This section determines which biaxial strain in the (0001) plane brings the mean nearest-neighbour distance of KSbN2O8 (R-3) to 1.560 Å within 0.001 Å, using PBE in Quantum ESPRESSO. Calculations are available only at -3, -1.5, 0, +1.5 and +3 %.

The initial run is made at 0 % and gives 1.556 Å. It is known that stretching a crystal usually moves its atoms apart. Given a result that is too low, the search continued with +1.5 %, which gave 1.560 Å. This result, 1.560 Å at +1.5 %, meets the target of 1.560 Å, so the search ends after two runs.